The task is to find, among 15 crystals that contain boron, one whose maximum zone-centre phonon frequency without LO shift is 1043.19 cm⁻¹ within 20.00 cm⁻¹. The maximum zone-centre phonon frequency without LO shift comes from PBEsol calculations in Quantum ESPRESSO 7.5, run for one candidate at a time.

Here is the bulk modulus of each candidate, taken from earlier calculations:

```
candidate	structure	bulk modulus (GPa)
BP	zinc blende	169.34
B2CS	I-42d	221.84
AlBPN	P3m1	170.96
B2PN	Pmc2_1	235.31
Al2BAsP2	Imm2	98.48
B2Te5	I4/m	27.73
AlBPN	R3m	171.48
KZn2BO3F2	R32	22.69
B3PN2	I-4m2	274.54
AlGaB2N4	Amm2	265.93
Sc3TlB	Pm-3m	82.14
BP	wurtzite	169.93
AlGa2BN4	P-42m	226.53
MgNi3B	Pm-3m	167.07
Hf3PbB	Pm-3m	128.85
```

Earlier results for crystals that contain boron show that those with a higher bulk modulus mostly have a higher maximum zone-centre phonon frequency without LO shift. That guides the choice of the next candidate. I started with Hf3PbB and got a maximum zone-centre phonon frequency without LO shift of 610.36 cm⁻¹. To bring the value up, the next candidate has a higher bulk modulus: AlGaB2N4 (265.93 GPa). The result is 938.34 cm⁻¹. The result is below the target, so I moved to a crystal with a higher bulk modulus, namely B3PN2 at 274.54 GPa. It gives 1036.30 cm⁻¹. That is within the tolerance, so this crystal is the one being looked for.